Locating the wanted minimum optical phonon frequency among crystals that contain indium

Which of 16 crystals that contain indium has a minimum optical phonon frequency of 63.78 cm⁻¹, within 3.00 cm⁻¹? Candidates are calculated one at a time with PET-OMat-S+D3(BJ) in UPET. Earlier calculations give the bulk modulus of each candidate:

```
candidate          bulk modulus (GPa)
YInN2 (I4_1/amd)               163.73
NbInC2 (P6_3mc)                143.15
Ga4InSbAs4 (R3m)                58.80
In8As7P (R3)                    54.55
Al2In5As6P (Imm2)               59.95
ScInCu2O4 (R-3m)               133.57
Y2In3N5 (R-3m)                 165.36
YInN2 (R-3m)                   163.08
AlGaIn4Sb6 (Cm)                 44.95
InBiS3 (R3m)                    40.05
Al3In2AsP4 (R3m)                74.84
Sc2Al2InN5 (R-3m)              210.29
AlInAsN3 (P2_1)                126.94
Ga4In3As7 (R3m)                 59.48
AlGa2In3P6 (P3m1)               71.85
In3SbAs2 (Cm)                   49.32
```

For crystals that contain indium, the minimum optical phonon frequency is mostly higher where the bulk modulus is higher, according to earlier results. The next candidate is chosen on this basis.

The search starts with Al3In2AsP4, whose minimum optical phonon frequency comes out as 41.11 cm⁻¹. The result lies below the target, so the search moves to a higher bulk modulus. AlInAsN3, at 126.94 GPa, gives 61.90 cm⁻¹. This is the crystal being looked for. The search ends after two runs.